The question is which of 10 crystals that contain aluminium reaches a mean nearest-neighbour distance of 2.1196 Å to within 0.0200 Å. Candidates are calculated one after another with r2SCAN in VASP.

For each candidate the mean atomic mass is known in advance. The table gives these values.

<table>
<tr><th>candidate</th><th>structure</th><th>mean atomic mass (u)</th></tr>
<tr><td>Li2AlPd</td><td>F-43m</td><td>37</td></tr>
<tr><td>AlPO4</td><td>C222_1</td><td>20</td></tr>
<tr><td>Ta2AlW</td><td>P4_2/mmc</td><td>143</td></tr>
<tr><td>Al4As3N</td><td>Pm-3m</td><td>43</td></tr>
<tr><td>ScAlN2</td><td>C2/m</td><td>25</td></tr>
<tr><td>Al3SbAs2</td><td>I-4m2</td><td>59</td></tr>
<tr><td>LiHf2AlO6</td><td>P4/mmm</td><td>49</td></tr>
<tr><td>Al4Sb3P</td><td>Pmm2</td><td>63</td></tr>
<tr><td>LaTa2AlS8</td><td>C2</td><td>65</td></tr>
<tr><td>AlIn2Ni3</td><td>P-3m1</td><td>72</td></tr>
</table>

For crystals that contain aluminium, previous results show that the mean nearest-neighbour distance is mostly larger where the mean atomic mass is higher. The next candidate is chosen with this in mind. LaTa2AlS8 is calculated first, giving a mean nearest-neighbour distance of 2.3825 Å. Too high. Moving to a lower mean atomic mass, the search takes Li2AlPd, whose mean atomic mass is 37 u, and obtains 2.6282 Å. Deviation from the rule for Li2AlPd: result further from target. The mean atomic mass is not all that counts. Search continued. Since the value lies above the target, AlPO4 is chosen for its lower mean atomic mass of 20 u. Its result is 1.5588 Å. Joining the two latest results by a straight line places the target near a mean atomic mass of 29 u. ScAlN2, with 25 u, is the nearest remaining candidate and yields 2.1076 Å. The crystal sought has thus been found, and the search is complete.